Question: at which biaxial strain in the (001) plane does the minimum direct gap of BaSrTi2O6 (P4mm) reach 2.35 eV, within 0.01 eV? We answer this with r2SCAN calculations in the unnamed plane-wave code. Runs are only possible at -1.6, -0.8, 0, +0.8 and +1.6 %.

We start at 0 %. The result is 2.31 eV. We are below the target. With one point the direction is unclear, so the next run is at +0.8 %. It yields 2.28 eV.

A straight line through the last two runs reaches the target at about −1.07 %. The nearest available setting is −0.8 %, which gives 2.33 eV. The last two runs suggest, by a straight line, a setting of about −1.44 %. The closest we can use is −1.6 %. It gives 2.35 eV. That is within the tolerance of the target. The search ends here.